We want the strain along [1-100] under uniaxial stress at which the volume per atom of CsMnCl3 (R-3m) comes to 27.4 Å³, give or take 0.1 Å³, and we are finding it with PBEsol in VASP 6.6.1. We can carry out the calculations at -3, -1.5, 0, +1.5 and +3 %, and at no other settings.

First up is the run at 0 %, which gives 26.9 Å³.

So far the result is too low. Since stretching a crystal usually gives it more volume, we moved to +3 % next, and that gave 27.4 Å³. This meets the target of 27.4 Å³ within the tolerance, and the search is finished.